The aim is to identify, among 9 crystals that contain selenium, one with an effective hole mass of 0.541 mₑ within 0.020 mₑ, and to this end the candidates are calculated one at a time with LDA in Quantum ESPRESSO. The geometries were not relaxed anew here, but taken from an earlier relaxation with PBE. Earlier calculations have already provided the band gap for every candidate, and these values are collected below.

| candidate | structure | band gap (eV) |
|---|---|---|
| ZnPbTeSe | R3m | 0.8 |
| Zn4TeSe3 | P-43m | 0.7 |
| Ge5Te3SeS | Cm | 0.5 |
| Li4SeS | R-3m | 2.8 |
| ZnCdSeS | Pmm2 | 0.6 |
| Pb2SeS | Pmm2 | 0.4 |
| TaCu3SeS3 | R3m | 1.8 |
| CaHgGeSe3 | P-6 | 0.6 |
| TaBiSe4 | I4_1/a | 0.4 |

Earlier results for crystals that contain selenium show that those with a larger band gap mostly have a larger effective hole mass, and this trend guides the choice of candidates. The search begins with TaCu3SeS3, whose effective hole mass comes out as 0.736 mₑ. Since this is too high, a crystal with a smaller band gap is taken next: ZnPbTeSe, with a band gap of 0.8 eV, which gives 0.549 mₑ. This is accordingly the crystal that the search set out to find.